## Finding the strain along [100] under uniaxial stress that gives Zr4Cr3N7 (C2/m) a chosen density

The question here is at which strain along [100] under uniaxial stress the density of Zr4Cr3N7 (C2/m) reaches 7.05 g/cm³, within 0.01 g/cm³. We answer it with PBEsol calculations in VASP. The settings we can run are -3, -2, -1 and 0 %, and those are the only ones available to us.

The first run is at 0 %, and it gives 6.93 g/cm³.

Here the physics tells us where to go: stretching a crystal usually lowers its density. Our value is too low, so we step to -1 % and get 6.96 g/cm³.

That step went the right way but not far enough, so we go on to -2 %. It gives 7.00 g/cm³.

A straight line through the two most recent points crosses the target at about -3.2 %. Running at the nearest setting, -3 %, gives 7.04 g/cm³.

This is close enough to 7.05 g/cm³, and we can stop after four runs.